We look for the pressure at which the volume per atom of CaTe (rock salt) reaches 28.42 Å³, within 0.20 Å³, and answer this with LDA calculations in CP2K 2026.2. We restrict the search to 0, 2, 4, 6 and 8 GPa, since the setup allows runs at these settings only.

We begin with a run at 0 GPa, which gives 30.22 Å³. The last run leaves the value too high. It is known that pressure lowers the volume per atom. Accordingly, the next run takes 2 GPa, giving 29.00 Å³. The change goes the right way but does not reach the target yet. A run further on, at 4 GPa, gives 27.99 Å³. The results for the neighbouring settings 2 GPa and 4 GPa straddle 28.42 Å³, and neither is close enough. The search settles on 4 GPa, the closer of the two, with 27.99 Å³. A linear fit between them reaches the target at about 3.1 GPa.